Which of 13 crystals that contain hafnium has an electronic permittivity of 2.22, to within 0.20? To answer this, candidates are calculated one after another with LDA in Quantum ESPRESSO. The minimum direct gap of each candidate is known from earlier calculations and is listed below.

```json
[
  {"candidate": "HfTiO4", "structure": "I-4m2", "minimum direct gap (eV)": 2.541},
  {"candidate": "HfSi4GeN8", "structure": "R3m", "minimum direct gap (eV)": 1.458},
  {"candidate": "SrHfO3", "structure": "cubic perovskite", "minimum direct gap (eV)": 4.016},
  {"candidate": "HfSnO4", "structure": "Cmmm", "minimum direct gap (eV)": 2.432},
  {"candidate": "ZrHfO4", "structure": "Pmmn", "minimum direct gap (eV)": 4.208},
  {"candidate": "HfO2", "structure": "P4_2/mnm", "minimum direct gap (eV)": 3.975},
  {"candidate": "HfPbO3", "structure": "cubic perovskite", "minimum direct gap (eV)": 2.394},
  {"candidate": "Li2HfO3", "structure": "C2/m", "minimum direct gap (eV)": 4.669},
  {"candidate": "Hf5SiN8", "structure": "I-4", "minimum direct gap (eV)": 1.821},
  {"candidate": "HfPtGe", "structure": "half-Heusler", "minimum direct gap (eV)": 1.353},
  {"candidate": "HfO2", "structure": "P4_2/nmc", "minimum direct gap (eV)": 4.681},
  {"candidate": "HfSiO4", "structure": "F-43m", "minimum direct gap (eV)": 4.721},
  {"candidate": "HfO2", "structure": "I4_1/amd", "minimum direct gap (eV)": 4.721}
]
```

Since earlier results for crystals that contain hafnium show a lower electronic permittivity mostly where the minimum direct gap is larger, the candidates are chosen with this in view. For HfSi4GeN8, the first candidate, the electronic permittivity comes out as 6.40. This is too high, so a crystal with a larger minimum direct gap is taken next. The choice is HfTiO4, with a minimum direct gap of 2.541 eV, and it gives 5.36. Since the result is too high, the search moves to a larger minimum direct gap. The candidate HfO2 (P4_2/mnm), whose minimum direct gap is 3.975 eV, gives 4.65. As the result exceeds the target, the next candidate should have a larger minimum direct gap. HfSiO4, at 4.721 eV, is chosen and yields 2.24. Accordingly, this is the crystal sought, and the search is concluded.